One of 9 crystals of space group P4/mmm that contain oxygen is to be identified whose elastic constant C44 comes to 61.12 GPa, within 4.00 GPa. The candidates are calculated in turn with SevenNet-l3i5 in SevenNet.

Values of the formation energy are available for every candidate from prior calculations. They are given in the table.

| candidate | formation energy (eV/atom) |
|---|---|
| NbGaPb2O6 | -1.788 |
| BaTaPO2 | -1.957 |
| YCd4AsO4 | -1.264 |
| YCd4BiO4 | -1.220 |
| Ba2TiRuO6 | -2.403 |
| YCd4SbO4 | -1.232 |
| Ca2ZrPbO6 | -2.264 |
| BaZrAl2O6 | -2.841 |
| LaLuAl2O6 | -3.218 |

Earlier results for crystals of space group P4/mmm that contain oxygen show that those with a higher formation energy mostly have a lower elastic constant C44. This guides the choice of the next candidate.

The first candidate is YCd4AsO4, whose elastic constant C44 comes out as 21.27 GPa.

The result falls short of the target. The next candidate is therefore Ca2ZrPbO6, whose formation energy is lower at -2.264 eV/atom. Its result is 49.70 GPa.

The last two results, connected by a straight line, point to a formation energy of about -2.666 eV/atom. The next candidate is therefore BaZrAl2O6, whose formation energy of -2.841 eV/atom is closest. Its result is 119.99 GPa.

Joining the two most recent results by a straight line indicates a formation energy of about -2.358 eV/atom. Among those left, Ba2TiRuO6 (-2.403 eV/atom) lies nearest and gives 87.54 GPa.

For the target of 61.12 GPa, the required formation energy lies between -2.403 eV/atom and -2.264 eV/atom, as follows from the results collected and the rule applied in the search. No untried candidate has a formation energy within these bounds, so the search closes with no match. The closest result was that of Ca2ZrPbO6, 49.70 GPa.